## Picking out one of the crystals of space group P3m1 by its shear modulus

Here we have 12 crystals of space group P3m1, and we want the one whose shear modulus is 65 GPa, within 2 GPa. We'll compute shear modulus candidate by candidate with PET-MAD-S 1.6+D3(BJ) in UPET.

Here is the volume per atom of each candidate, from earlier calculations:

```
candidate	volume per atom (Å³)
Ga3As2P	21.59
Al3As2P	21.78
ZnHgBiI	34.93
AlBPN	11.35
Ga3InS4	22.50
Al2InP2N	18.37
Al2CS	15.16
Cd2BrCl3	25.65
Mg3SbP	22.15
Al4Te2SeS	26.97
In2TeSe	32.18
In3As2P	27.09
```

Looking at earlier results for crystals of space group P3m1, we see that a larger volume per atom usually comes with a lower shear modulus. That tells us where to look.

1. Starting with Mg3SbP, the result is 15 GPa.
2. Too low. Next is AlBPN, whose volume per atom is smaller at 11.35 Å³, and it gives 120 GPa.
3. The linear estimate from the last two results says volume per atom should be about 17.01 Å³. We take Al2InP2N, with 18.37 Å³, the closest left, and get 39 GPa.
4. From a straight line through the last two results, the target sits at about 16.12 Å³ in volume per atom. Nearest of the remaining candidates is Al2CS (15.16 Å³), which gives 66 GPa.

That matches the target of 65 GPa within the tolerance, so this crystal is the one we wanted.